The goal is a Fermi velocity of 6.877 ×10⁵ m/s, within 0.040 ×10⁵ m/s, for Al2CoIr (P4/mmm). The setting to adjust is the strain along [110] under uniaxial stress, and each run uses rSCAN in VASP. Structures were not relaxed with the method used here but earlier, with PBEsol. Runs can only be set up at the following settings: -2, -1, 0, +1 and +2 %.

The search begins at 0 %, which gives 6.644 ×10⁵ m/s. This is too low, and a single run does not show which way to go, so a second run is made at +2 %. It gives 6.902 ×10⁵ m/s. Since this is within the tolerance, no further runs are needed. In total the search took two runs.